**Formation energy among crystals of space group Cm**

The task is to find, among 12 crystals of space group Cm, one with a formation energy of -0.571 eV/atom, within 0.060 eV/atom. Candidates are calculated one by one with r2SCAN+D3(BJ) in the unnamed plane-wave code.

The volume per atom of every candidate has been calculated before. These values appear in the table.

```
candidate,volume per atom (Å³)
TiTeS,23.84
Ga3In3Te4Se2,31.91
NbReMoS6,18.11
TiSn3SeS7,22.70
Bi4I3Br,39.84
Hf2SeS3,23.14
WMo2S6,17.89
Sb4Te3Se2S,29.45
Zr2HfSe2S4,23.60
Li3AlGa2Se3S3,17.27
Ga2SbBr,29.12
NbWSeS3,19.40
```

We rely on a trend seen in crystals of space group Cm. There, the formation energy is mostly higher when the volume per atom is larger. The trend applies only to crystals of space group Cm.

For the first candidate, WMo2S6, the formation energy is -1.046 eV/atom.

Below target. We move to a larger volume per atom and calculate Zr2HfSe2S4, at 23.60 Å³. This gives -1.778 eV/atom.

With Zr2HfSe2S4, the value went the wrong way. The volume per atom alone does not decide the outcome. We go on. Since the result is too low, the next choice is Bi4I3Br, with a larger volume per atom of 39.84 Å³. The calculation gives -0.550 eV/atom.

Its result meets the target of -0.571 eV/atom. This crystal is the answer.